### Tuning the electron affinity of LiBO2 (I-42d) by thickness of a film with (110) faces

The aim was to find the thickness of a film with (110) faces at which the electron affinity of LiBO2 (I-42d) reached 0.66 eV, within 0.01 eV. This was done with rSCAN calculations in VASP 6.6.1. Relaxation of the crystal structures had been carried out beforehand with PBE. The calculations were restricted to the settings 4.5, 6, 7.4 and 8.9 Å, and no other values were accessible.

Starting at 4.5 Å, the first result was 0.76 eV. Since the first run was at the limit of the range and gave too high a value, every remaining candidate lay on one side of it. The following run used 7.4 Å and returned 0.69 eV. Since the last step had not gone far enough, the search continued in the same direction to 8.9 Å, which gave 0.66 eV. This was within the tolerance, and the search ended there.